We look among 11 crystals of space group R3 for one with a transverse speed of sound of 1.725 km/s, within 0.070 km/s. The candidates are calculated one after the other with MACE-MPA-0, using MACE. Each candidate's mean nearest-neighbour distance, known from earlier work of this kind, is given in the table that follows.

| candidate | mean nearest-neighbour distance (Å) |
|---|---|
| LiSn2BiO6 | 2.11 |
| Al3GaIn4O12 | 1.99 |
| Sc3BiO6 | 2.12 |
| Pd4Te7Se | 2.74 |
| ZnIn2SnO6 | 2.08 |
| AlFe2BiO6 | 2.00 |
| Ni3PdSi4 | 2.37 |
| HfZn2GeO6 | 1.96 |
| Rh3IrSb4Se4 | 2.58 |
| LuTaPb2O6 | 2.12 |
| Mg2TiGeO6 | 1.92 |

The choice is guided by earlier results for crystals of space group R3, in which those with a larger mean nearest-neighbour distance mostly have a lower transverse speed of sound. For the first candidate, LiSn2BiO6, the transverse speed of sound comes out at 2.754 km/s. Since the value exceeds the target, the next candidate should have a larger mean nearest-neighbour distance. This is Ni3PdSi4, at 2.37 Å, which yields 2.735 km/s. That is too high, so the next candidate is a crystal with a larger mean nearest-neighbour distance: Pd4Te7Se, whose mean nearest-neighbour distance is 2.74 Å. It gives 1.681 km/s. The result fits the target, so this is the crystal in question. In all, three runs were made.